Identifying a crystal among crystals of space group P4/mmm with a required Young's modulus

Which of 8 crystals of space group P4/mmm has a Young's modulus of 99 GPa, within 2 GPa? The Young's modulus is calculated for one candidate at a time with rev-vdW-DF2 in VASP.

The mean nearest-neighbour distance of each candidate is known from earlier calculations and is listed below.

```json
[
  {"candidate": "Ge2SeS", "mean nearest-neighbour distance (Å)": 2.77},
  {"candidate": "Cd2TeSe", "mean nearest-neighbour distance (Å)": 2.95},
  {"candidate": "AlAuS2", "mean nearest-neighbour distance (Å)": 2.56},
  {"candidate": "CdFeO2", "mean nearest-neighbour distance (Å)": 2.07},
  {"candidate": "ScHfN2", "mean nearest-neighbour distance (Å)": 2.25},
  {"candidate": "Pb2TeSe", "mean nearest-neighbour distance (Å)": 3.18},
  {"candidate": "Sn2TeSe", "mean nearest-neighbour distance (Å)": 3.11},
  {"candidate": "Ge2TeSe", "mean nearest-neighbour distance (Å)": 2.91}
]
```

For crystals of space group P4/mmm, previous results indicate that the Young's modulus is mostly lower where the mean nearest-neighbour distance is larger. The choice of candidates is guided accordingly.

Calculation begins with AlAuS2, which gives 105 GPa. The result is too high, so a crystal with a larger mean nearest-neighbour distance is taken next: Ge2SeS, with a mean nearest-neighbour distance of 2.77 Å. It gives 115 GPa. Ge2SeS does not follow the expected trend: its result lies further from the target. This shows that mean nearest-neighbour distance is not all that counts. The search continues. Being too high, the last result points to a larger mean nearest-neighbour distance. Ge2TeSe, with 2.91 Å, is calculated next and gives 100 GPa. This is the crystal that was sought, and the search ends here.